**Selection of a crystal with a target density from crystals that contain nitrogen**

Calculations with r2SCAN in VASP are used to identify which of 11 crystals that contain nitrogen has a density of 3.955 g/cm³, within 0.300 g/cm³. The candidates are treated one at a time. The table below lists the candidates together with their mean atomic masses, which are already known.

```
candidate,mean atomic mass (u)
ZrNb3C2N2 (P3m1),53
Si2GeN4 (Pm),26
TaCrWN3 (P3m1),76
HfTiNbN3 (Imm2),60
YScGaN3 (P3m1),41
ZrHf3N4 (Pm-3m),85
TaNbN2 (P-6),75
Sc2GaInN4 (P2/m),41
RuMoCN (P3m1),56
Pt2AsN3 (P2_1),85
Ge2N2O (Cmc2_1),38
```

Among crystals that contain nitrogen, a higher mean atomic mass has mostly gone with a higher density in earlier results, and the search makes use of this. A first calculation for Ge2N2O yields 4.537 g/cm³. This is too high, so a crystal with a lower mean atomic mass is taken next: Si2GeN4, whose mean atomic mass is 26 u. It gives 3.982 g/cm³. This identifies the crystal sought, after two runs.